At which biaxial strain in the (100) plane does the density of B3BiO6 (C2) come to 4.47 g/cm³, within 0.01 g/cm³? This is determined from PBE calculations carried out in the unnamed plane-wave code. Within the present scheme, calculations are possible exclusively at 0, +0.75, +1.5 and +2.25 %.

The search begins at 0 %, where the value is 4.51 g/cm³. The current value is too high. It is known that stretching a crystal usually lowers its density. The search therefore moves to +0.75 %, which yields 4.47 g/cm³. This value meets the target of 4.47 g/cm³ within the tolerance, and no further run is needed.